Using PBEsol in the unnamed code, we looked for the biaxial strain in the (100) plane at which the density of CuInS2 (I-42d) equals 4.955 g/cm³ to within 0.005 g/cm³. Because runs can only be done at -3, -2, -1 and 0 %, the question has to be settled at one of these settings.

The first run, at 0 %, gives 4.851 g/cm³. Our current value is too low. Physics points the way here: stretching a crystal usually lowers its density. Following that, we moved to −1 % and obtained 4.884 g/cm³. From a straight line through the previous two points, the target should lie at roughly −3.2 %. Running at the nearest setting, −3 %, gives 4.956 g/cm³. With that, the result sits within the tolerance of the target, and the search closes after three runs.